I wanted one of 10 crystals of three elements with a band gap of 3.656 eV, within 0.100 eV. The candidates were calculated one by one with rVV10+U in VASP 6.6.1. The crystal structures were relaxed beforehand with a different method, PBEsol. Known mean atomic mass for all candidates:

```
candidate  structure  mean atomic mass (u)
Na2MnF6        Fm-3m                 23.88
TiBiO3           R3m                 60.97
ZrHfO4        I4_1/a                 55.62
HfTiO4        I4_1/a                 48.39
Rb2MnF6        Fm-3m                 37.76
Mn2SeO         P-4m2                 51.21
Cs2MnF6        Fm-3m                 48.31
AlBiO3           R3m                 56.79
BiFeO3           R3m                 62.56
K2MnF6         Fm-3m                 27.46
```

The earlier results for crystals of three elements point to a trend: a higher mean atomic mass mostly goes along with a smaller band gap. That's what guides the choice here.

Starting with AlBiO3, the calculated band gap is 2.589 eV.

That's too low, so next is a crystal with a lower mean atomic mass: Cs2MnF6, at 48.31 u. It gives 3.534 eV.

Since the result is below the target, I picked a crystal with a lower mean atomic mass, Rb2MnF6 with 37.76 u, and got 3.649 eV.

It's within the tolerance, so this is the one. Total: three runs.